The task is to find the biaxial strain in the (10-10) plane at which the volume per atom of SiGe3O8 (R-3) reaches 7.957 Å³, within 0.020 Å³. r2SCAN calculations in VASP 6.6.1 provide the answer. We can run calculations only at -3, -2, -1 and 0 %.

Starting at 0 %, the result is 8.303 Å³. The current result is too high, and stretching a crystal usually gives it more volume. The search therefore tries -1 % next and obtains 8.188 Å³. The straight line through the two latest runs hits the target at about -3.0 %. We take -3 %, the nearest setting, and obtain 7.960 Å³. This lies within the tolerance around the target of 7.957 Å³, so the search stops after three runs.